At which strain along [0001] under uniaxial stress does the Fermi velocity of NiSb (NiAs type) reach 6.318 ×10⁵ m/s, within 0.020 ×10⁵ m/s? Calculations with r2SCAN in VASP answer this. Calculations are available only at -2, -1, 0, +1 and +2 %.

The first run is made at 0 %. The result is 6.592 ×10⁵ m/s. The result is too high. A second run at +2 % shows the direction. It gives 6.803 ×10⁵ m/s. A straight line through the last two runs reaches the target at about −2.6 %. The nearest available setting is −2 %. It gives 6.316 ×10⁵ m/s. The value is within the tolerance of the target, so the search stopped.